This search concerned the share of Mo replaced by Ta needed for Mo4Se5S3 (single layer) to reach a lattice parameter a of 6.62 Å, within 0.02 Å. The lattice parameter a was calculated with PET-OMat-S, using UPET. Runs were possible at 0, 25, 50, 75 and 100 % and at no intermediate or further settings.

The first run, at 100 %, gave 6.86 Å. Since the first run was at the limit of the range and gave too high a value, every remaining candidate lay on one side of it. The following run used 50 % and returned 6.73 Å. Drawing a straight line through the last two results placed the target near 8 %. The closest setting available was 0 %, and it gave 6.54 Å. A linear estimate from the last two runs put the target at about 21 %, so the next run was made at the nearest available setting, 25 %. It gave 6.62 Å. Since this fell within the tolerance, the search stopped after four runs.

The table below collects every run from this section, in the order in which they were performed.

| share replaced (%) | a (Å) |
|---|---|
| 100 | 6.86 |
| 50 | 6.73 |
| 0 | 6.54 |
| 25 | 6.62 |